We sought the pressure at which the volume per atom of HfO2 (P2_1/c) reached 11.215 Å³ to within 0.030 Å³, using PET-MAD-S 1.6 calculations in UPET 0.3.1. The search was limited to the settings for which runs were possible, namely 0, 3, 6 and 9 GPa.

At 0 GPa, the first result was 11.569 Å³. Because pressure lowers the volume per atom, and the value so far was too high, we moved to 3 GPa. It gave 11.400 Å³. Following a straight line through the previous two runs to about 6.3 GPa, we ran at the nearest setting, 6 GPa, and obtained 11.201 Å³. The value was within the tolerance, which ended the search.

The runs are listed below in the order in which they were done.

```
pressure (GPa)  volume per atom (Å³)
0                             11.569
3                             11.400
6                             11.201
```